Which of these 12 crystals of space group P-6m2 has a Young's modulus of 418 GPa, within 20 GPa? I calculated the Young's modulus one candidate at a time with PBEsol in Quantum ESPRESSO.

Earlier calculations give the volume per atom of every candidate, listed below.

```
candidate	volume per atom (Å³)
TiMoN2	9.6
Sc7Ti	22.5
KSr2AsCl2	30.7
TaW2C3	10.6
Ba3Te2Se	39.6
NiRu3	12.7
BaLiAs	26.3
MgTiIn2N4	13.1
ScTi7	17.4
W2MoN3	10.0
Sr3Te2Se	34.1
Ca3Te2Se	29.4
```

The choice leans on earlier results for crystals of space group P-6m2, where a larger volume per atom has mostly meant a lower Young's modulus. Starting with TaW2C3, the calculated Young's modulus is 598 GPa. Too high. Going to a larger volume per atom, I picked ScTi7 (17.4 Å³), which gives 134 GPa. A straight line through the last two results puts the target at a volume per atom of about 13.2 Å³. Among the remaining candidates, MgTiIn2N4 comes nearest, at 13.1 Å³. It gives 137 GPa. The result is below the target, so the next candidate should have a smaller volume per atom. NiRu3 has 12.7 Å³ and comes out at 414 GPa. That matches the target of 418 GPa, and the search is done after four runs.